# Search over the biaxial strain in the (001) plane for a target density of CuPd3 (Cmmm)

Using PBEsol in VASP, we searched for the biaxial strain in the (001) plane at which the density of CuPd3 (Cmmm) came to 11.64 g/cm³, within 0.02 g/cm³. Calculations could be done only for the settings -1.6, -0.8, 0, +0.8 and +1.6 %, and no values between or beyond these were available.

At 0 %, the first calculation gave 11.48 g/cm³. At this point the value was too low. From physics, stretching a crystal usually lowers its density. Following this, -1.6 % was run next and gave 11.65 g/cm³. This was within the tolerance of the target, so the search ended.